Calculations in VASP 6.6.1 with PBEsol are used here. They should find the strain along [111] under uniaxial stress at which Cs2LiBiBr6 (Fm-3m) reaches a transverse strain of 0.28 %, within 0.03 %. Each run must use one of the listed settings. These are -1, -0.5, +0.5 and +1 %.

The first run, at +0.5 %, gives -0.14 %. Our value is too low. Because a crystal that is stretched in one direction usually shrinks across it, the search moves toward -0.5 %. That run gives 0.14 %. The linear estimate from the last two runs is -1.00 %. Nearest to that is -1 %, which gives 0.29 %. The result matches 0.28 % within the tolerance. We stop here.